Search over pressure for the lattice parameter c of AlBAs2 (P-4m2)

The aim was a lattice parameter c of 5.4438 Å for AlBAs2 (P-4m2), with a tolerance of 0.0060 Å, reached by varying the pressure. All runs were done in ABINIT 10.8.3 at the PBE level. Runs were available for 0, 2, 4 and 6 GPa, and only for these.

The first run, at 4 GPa, gave 5.3990 Å. The value so far was too low. Because pressure usually shortens the lattice parameters, the next run used 0 GPa, which gave 5.4568 Å. With the target between the values at 0 GPa and 4 GPa, the setting 2 GPa was chosen from between them. It gave 5.4263 Å. The search ended without a setting within the tolerance. Settings 0 GPa and 2 GPa, which were neighbours, gave results on either side of 5.4438 Å. 0 GPa came closest with 5.4568 Å. Linear interpolation between them placed the target at about 0.9 GPa.